**Maximum zone-centre phonon frequency without LO shift of RbBr (rock salt) as a function of pressure**

The task is to find the pressure at which the maximum zone-centre phonon frequency without LO shift of RbBr (rock salt) reaches 120.2 cm⁻¹, within 2.0 cm⁻¹. PBEsol calculations in VASP provide the answer. The available runs cover 0, 1.5, 3 and 4.5 GPa and no settings in between.

The search begins at 0 GPa, which gives 85.7 cm⁻¹. The search opens at the extreme end of the range, and the result there is too low. That leaves settings on one side only. We run 1.5 GPa next and obtain 105.3 cm⁻¹. The straight line through the two latest runs hits the target at about 2.6 GPa. We take 3 GPa, the nearest setting, and obtain 119.2 cm⁻¹. This meets the target: 3 GPa gives 119.2 cm⁻¹, after three runs.